# Search of crystals of four elements by maximum zone-centre phonon frequency without LO shift

Goal: a maximum zone-centre phonon frequency without LO shift of 402.8 cm⁻¹, within 20.0 cm⁻¹. Candidates: 11 crystals of four elements. Method: SevenNet-0 in SevenNet 0.13.0, one candidate per run. Earlier calculations provide the mean nearest-neighbour distance. The table shows it for each candidate.

```json
[
  {"candidate": "Mg2ZrTiO6", "structure": "R3", "mean nearest-neighbour distance (Å)": 2.011},
  {"candidate": "AlGa2SbAs2", "structure": "P3m1", "mean nearest-neighbour distance (Å)": 2.509},
  {"candidate": "AlGa3InP5", "structure": "Imm2", "mean nearest-neighbour distance (Å)": 2.405},
  {"candidate": "Zr2CuSbO6", "structure": "P4/mmm", "mean nearest-neighbour distance (Å)": 2.219},
  {"candidate": "PdPt3Si2Ge2", "structure": "Pm", "mean nearest-neighbour distance (Å)": 2.446},
  {"candidate": "Co3IrSiGe", "structure": "Pm", "mean nearest-neighbour distance (Å)": 2.346},
  {"candidate": "Cs2InAgBr6", "structure": "Fm-3m", "mean nearest-neighbour distance (Å)": 2.998},
  {"candidate": "La2FeMoSn2", "structure": "P-4m2", "mean nearest-neighbour distance (Å)": 2.891},
  {"candidate": "KIn2AgSe2", "structure": "P-3m1", "mean nearest-neighbour distance (Å)": 2.932},
  {"candidate": "SrCaTa2O6", "structure": "P4/mmm", "mean nearest-neighbour distance (Å)": 2.183},
  {"candidate": "La2VCrO6", "structure": "P4/mmm", "mean nearest-neighbour distance (Å)": 2.124}
]
```

The rule for crystals of four elements is simple. A larger mean nearest-neighbour distance mostly comes with a lower maximum zone-centre phonon frequency without LO shift. So mean nearest-neighbour distance guides the search.

The calculation for KIn2AgSe2 comes first. It gives a maximum zone-centre phonon frequency without LO shift of 164.8 cm⁻¹. This is too low, so we need a smaller mean nearest-neighbour distance. PdPt3Si2Ge2 has 2.446 Å. Its result is 345.0 cm⁻¹. From the last two results, a straight line points to a mean nearest-neighbour distance near 2.290 Å. Co3IrSiGe is nearest among the rest, at 2.346 Å. It gives 388.9 cm⁻¹. This crystal fits. The search stops here.